Using CHGNet 0.3.0 in the chgnet package, we search for the pressure that gives CoNiTe2 (P-3m1) a mean nearest-neighbour distance of 2.562 Å, within a tolerance of 0.006 Å. Calculations can be done at 0, 5, 10 and 20 GPa and at no other settings.

Starting at 0 GPa, we obtain 2.622 Å. So far the result is too high. We know that pressure usually brings the atoms closer together. That points us to 5 GPa, and this run gives 2.591 Å. From a linear estimate, the target should lie near 9.7 GPa. The closest setting available is 10 GPa, giving 2.563 Å. This lands close enough to 2.562 Å, and we stop.